The question is which pressure brings the mean nearest-neighbour distance of La2ScAlO6 (P4/mmm) to 2.0820 Å, within 0.0010 Å. Calculations with PET-OMAD-S in UPET answer it. Runs are available only at 0, 1.5, 3 and 6 GPa.

The first run, at 3 GPa, gives 2.0696 Å. The value is too low. Since pressure usually brings the atoms closer together, the next setting is 1.5 GPa, which gives 2.0756 Å.

From a straight line through the two latest results, the target is expected near −0.1 GPa. At 0 GPa, the nearest setting available, the result is 2.0816 Å. This is within tolerance. The search ends.